Question: which biaxial strain in the (001) plane gives BP (zinc blende) a volume per atom of 12.059 Å³, within 0.020 Å³? It is answered by runs with PBEsol in SIESTA 5.4.2. Results can be obtained for 0, +0.75, +1.5 and +2.25 %, and for no other settings.

At +2.25 %, the first run gives 12.194 Å³. Known from physics: stretching a crystal usually gives it more volume. With the current value too high, the search moves to +1.5 % and obtains 12.060 Å³. That result is close enough to the target of 12.059 Å³, and the search stops after two runs.